The task is to find, among 12 crystals of space group Pnma, a crystal whose volume per atom is 14.41 Å³. A deviation of 0.50 Å³ is allowed. The calculations use PBEsol in VASP 6.6.1, one crystal after another.

For every candidate we already know the mean atomic mass. The table gives it.

```
candidate  mean atomic mass (u)
YAlO3                     32.78
ZnGeO3                    37.20
YScO3                     36.37
TiRuSi                    59.01
ZrIrSi                   103.84
Ni2Ge                     63.34
Co3C                      47.20
CsClO3                    43.27
MoP                       63.46
Mn3C                      44.21
MnHO2                     21.99
PbI2                     153.67
```

For crystals of space group Pnma, earlier results link the two properties: a higher mean atomic mass mostly comes with a larger volume per atom. This tells us which candidate to try. First we calculate Mn3C. This gives 8.84 Å³. We are too low. A crystal with a higher mean atomic mass should help. MoP has 63.46 u and gives 14.17 Å³. For MoP we get 14.17 Å³. This is close enough to 14.41 Å³. In total we made two runs.